This section determines, by AM05 calculations in ABINIT 10.8.3, the biaxial strain in the (001) plane for which the density of states near the Fermi level of TiRh (P4/mmm) is 1.18 states/eV per atom, within 0.01 states/eV per atom. These calculations used structures relaxed in advance with r2SCAN. Calculations can be carried out only at the following settings: -2, -1, 0, +1 and +2 %.

At 0 %, the first run yields 1.25 states/eV per atom. The value lies above the target. To establish the direction, a second run is made at +1 %, with the result 1.29 states/eV per atom. A straight line through the last two runs reaches the target at about −1.8 %. The nearest available setting, −2 %, gives 1.19 states/eV per atom. As this is within the tolerance of the target value, no further runs were made. The search required three runs.